Target: a density of 4.15 g/cm³ for MgZnSe2 (P3m1), within 0.01 g/cm³. Setting: biaxial strain in the (0001) plane. Method: PET-MAD-S 1.6+D3(BJ) in UPET. Runs can be done only at -1, 0, +1 and +2 %, and at no other settings.

We start at 0 %, which gives 4.26 g/cm³.

The current value is too high. It is known that stretching a crystal usually lowers its density, so +1 % is the sensible next setting. It gives 4.21 g/cm³.

The last two runs, joined by a straight line, suggest about +2.2 %. At +2 %, the nearest setting on offer, the result is 4.16 g/cm³.

That is within tolerance of the target, so the search stops here after three runs.